There are 8 crystals of space group P3m1 to choose from. We want one whose maximum zone-centre phonon frequency without LO shift is 432 cm⁻¹, within 10 cm⁻¹, and we calculate one candidate at a time with r2SCAN+rVV10 in the unnamed code. Before we begin, it helps to see what is known. Earlier calculations give the following bulk moduli for the candidates.

```
candidate   bulk modulus (GPa)
WMoSe2S2                    55
Mo4Te3Se4S                  46
In4Se3S                     29
Sn3TeSeS                    39
ZnGe2SnO5                   56
TiSnSeS3                    37
GaAlN2                     207
GaIn3Se3S                   29
```

For crystals of space group P3m1, earlier results suggest a pattern. Where the bulk modulus is higher, the maximum zone-centre phonon frequency without LO shift is mostly higher as well. We let this guide the search. The search opens with Sn3TeSeS, whose maximum zone-centre phonon frequency without LO shift turns out to be 196 cm⁻¹. The value is below the target. We therefore choose WMoSe2S2, which has a higher bulk modulus of 55 GPa, and obtain 443 cm⁻¹. Too high. To bring the value down, we move to a lower bulk modulus. The next candidate is Mo4Te3Se4S with 46 GPa, and it gives 410 cm⁻¹. The search ends here without a match. Judging by the results so far and the rule that guided the search, the wanted crystal should have a bulk modulus between 46 GPa and 55 GPa. None of the untried candidates falls in that range. The closest result came from WMoSe2S2, at 443 cm⁻¹.